### Search over strain along [001] under uniaxial stress for a target band gap in Zn5Te3Se2 (I-4m2)

Below, the strain along [001] under uniaxial stress is varied for Zn5Te3Se2 (I-4m2) until its band gap lies within 0.01 eV of 1.41 eV. The calculations were done in VASP 6.6.1 with r2SCAN. The atomic positions and cell shapes were taken from a prior relaxation with PBE. Calculations are available only at the following settings: -3, -1.5, 0, +1.5 and +3 %.

Starting at -3 %, we obtain 1.46 eV. The first run was made at an extreme setting, and the result was above the target. Only one side of the range is left to try. With 0 % the value is 1.41 eV. This is within the tolerance, so the search stops here.